Among 10 crystals of two elements, we look for one with a mean nearest-neighbour distance within 0.0200 Å of 2.3743 Å. Calculations with LAK in VASP are run for one candidate at a time.

The mean atomic mass of every candidate is already known and is listed below.

| candidate | structure | mean atomic mass (u) |
|---|---|---|
| Si5Sn3 | P3m1 | 62.07 |
| NiW2 | fluorite | 142.12 |
| NbSi | Cmmm | 60.50 |
| Si2Sn | Imm2 | 58.29 |
| WO3 | P6/mmm | 57.96 |
| Al3Cu | C2/m | 36.12 |
| Si3Ge | Fmm2 | 39.22 |
| TiGe | zinc blende | 60.25 |
| TaAu | P4/nmm | 188.96 |
| TiAu | P4/nmm | 122.42 |

Among crystals of two elements, a higher mean atomic mass mostly goes with a larger mean nearest-neighbour distance, according to earlier results. We use this to choose the next candidate.

The search starts with Si2Sn, which gives 2.4579 Å.

To bring the value down, we pick a crystal whose mean atomic mass is lower: Si3Ge, at 39.22 u. The result is 2.3753 Å.

This crystal meets the target of 2.3743 Å within the tolerance, so it is the one we wanted.